Aim of this experiment: find the pressure that brings the Debye temperature of HfN (rock salt) to 495.3 K (tolerance 0.3 K). Method: PET-OMAD-S, as implemented in UPET 0.3.1. Each run must use one of the settings 0, 3, 6 and 12 GPa. Other settings are not available.

At 12 GPa, the first calculation gives 520.8 K. The first run used a setting at one end of the available range, and its result came out too high. Only settings on one side are left to try, so the next run uses 3 GPa. It gives 495.8 K.

Right direction, not far enough. A run at 0 GPa gives 495.1 K. The result is within the tolerance, which completes the search. In total we made three runs. For reference, interpolation between the runs gives about 0.86 GPa for exactly 495.3 K.